The question here is at which pressure the lattice parameter a of TaAl2Ni (I4/mmm) reaches 3.8759 Å, within 0.0020 Å. Calculations with optB88-vdW in SIESTA 5.4.2 are used to answer it. Within this work, runs are possible at 0, 1.5, 3, 4.5 and 6 GPa and at no other settings.

A first run is made at 0 GPa and gives 3.8970 Å. It is known that pressure usually shortens the lattice parameters. With the present value too high, the next run therefore uses 3 GPa, which yields 3.8753 Å. The tolerance is satisfied at this point, which concludes the search.